**Which of the crystals of space group P6/mmm that contain nickel has the wanted mean nearest-neighbour distance**

We want to find, among 8 crystals of space group P6/mmm that contain nickel, a crystal whose mean nearest-neighbour distance is 2.4859 Å, allowing 0.0060 Å. The mean nearest-neighbour distance is calculated for one candidate after another with SevenNet-l3i5 in SevenNet. The following table shows the mean atomic mass, which is known for every candidate.

```
candidate  mean atomic mass (u)
LuNi5                      78.1
YNi5                       63.7
CaNi5                      55.6
YCo3NiB                    55.9
ScNi5                      56.4
Ni3CuSn2                   79.5
LaNi5                      72.1
FeNiSn2                    88.0
```

Earlier results for crystals of space group P6/mmm that contain nickel show that those with a higher mean atomic mass mostly have a larger mean nearest-neighbour distance, and this guides the choice.

1. The first candidate is FeNiSn2, and its mean nearest-neighbour distance comes out as 2.6573 Å.
2. Too high. The next candidate, LaNi5, has a lower mean atomic mass of 72.1 u and gives 2.5223 Å.
3. Since the value is too high, we pick a candidate with a lower mean atomic mass. That is YNi5, at 63.7 u, which yields 2.4911 Å.

That matches the target of 2.4859 Å, so this crystal is the one sought.